This search aims to find which of 12 crystals that contain gallium reaches a Debye temperature of 142.0 K, to within 9.0 K. The calculations use PET-OMat-S in UPET, one crystal after another. Earlier calculations already provide the volume per atom of each candidate, listed in the table below.

| candidate | structure | volume per atom (Å³) |
|---|---|---|
| Ga2PtRu | P4/mmm | 14.470 |
| Ga3SbP2 | I-4m2 | 23.717 |
| Ga2MoB2 | Imm2 | 12.647 |
| Li2AlGaSe4 | Pc | 23.871 |
| Ga3InBSb5 | R3m | 28.833 |
| Ga4SbAsP2 | Amm2 | 23.782 |
| AlGa5As6 | Cm | 23.776 |
| Al2Ga3InAs5P | Cm | 24.120 |
| Ca2GaAgSe4 | I-42m | 30.706 |
| Li2AlGaO4 | C2/m | 8.718 |
| VGaC2 | P6_3mc | 12.100 |
| Al3GaIn2P6 | P3m1 | 22.631 |

In earlier calculations on crystals that contain gallium, a larger volume per atom has mostly been accompanied by a lower Debye temperature, which gives the search a sensible direction.

To start with, Al3GaIn2P6 is calculated and gives 397.1 K. Being too high, the result points towards a larger volume per atom, so Ca2GaAgSe4 is tried next. Its volume per atom is 30.706 Å³, and it yields 142.5 K. That is within the tolerance, so this crystal is the one the search was looking for, found after two runs.